This search looks for the strain along [001] under uniaxial stress at which the volume per atom of BaMoS4 (I4_1/a) comes to 27.83 Å³, to within 0.01 Å³. PBEsol calculations, run in CP2K 2026.2. The available settings are -3, -2, -1 and 0 %, and no others can be run.

The starting run, at -3 %, yields 27.76 Å³. As stretching a crystal usually gives it more volume, a value that is too low calls for a step toward -1 %. That run gives 27.90 Å³. Straight-line estimate: -2.0 %. Next run at -2 %, the nearest available, returns 27.83 Å³. The target is met within tolerance after three runs. No further runs.